The target is an ionisation energy of 7.1 eV, with a tolerance of 0.1 eV. The candidates are 12 films that contain germanium. The ionisation energy comes from PBEsol calculations in GPAW, one crystal at a time. The mean nearest-neighbour distances of the candidates come from earlier calculations. They are as follows.

| candidate | crystal structure | film | mean nearest-neighbour distance (Å) |
|---|---|---|---|
| MgGeP2(110) | I-42d | 8.2 Å | 2.3445 |
| Ge4SnTe3Se2(010) | Cm | 6.2 Å | 2.6183 |
| SiGe3Cl(010) | – | 13 Å, H-capped, Cl at the surface | 2.3084 |
| Zn2GeSn2O8(100) | C2/m | 5.2 Å | 1.9282 |
| Si2Ge5C(11-20) | P3m1 | 7.5 Å | 2.2326 |
| BeGeAs2(11-20) | R3m | 3.8 Å | 2.2517 |
| Sc2GeS4(100) | I-4m2 | 7.8 Å | 2.4646 |
| GeSnO4(010) | P2_1/c | 7.0 Å | 1.8956 |
| GeSnTeSe(11-20) | R3m | 8.3 Å | 2.6794 |
| Si3GeC2(100) | Imm2 | 9.4 Å | 1.9572 |
| Si3Ge4C(010) | Cm | 9.4 Å | 2.1657 |
| Ge2SnTe3(010) | Cm | 6.4 Å | 2.7224 |

Earlier data on films that contain germanium link the mean nearest-neighbour distance to the ionisation energy. A larger mean nearest-neighbour distance there mostly means a lower ionisation energy. This directs the search.

The search starts with Ge4SnTe3Se2(010). The result is 4.8 eV. Below the target. The search turns to Si3GeC2(100), whose mean nearest-neighbour distance is 1.9572 Å, a smaller value. Its result is 5.3 eV. The result is below the target. The next candidate should have a smaller mean nearest-neighbour distance. GeSnO4(010), at 1.8956 Å, gives 8.1 eV. Linear estimate from the last two results: mean nearest-neighbour distance of about 1.9176 Å. Nearest remaining candidate: Zn2GeSn2O8(100), at 1.9282 Å. Result: 7.2 eV. This crystal is the match. The search took four runs.